Using PBE in SIESTA, we search for the share of Zn replaced by Mg that gives ZnO (rock salt) a density of 4.26 g/cm³, within a tolerance of 0.20 g/cm³. In this set of calculations, runs are possible at 0, 25, 50, 75 and 100 % and nowhere in between.

The first run, at 50 %, gives 5.07 g/cm³. Too high so far. A second run at 75 %, to learn the direction, gives 4.25 g/cm³. This is within the tolerance, and no further runs are needed.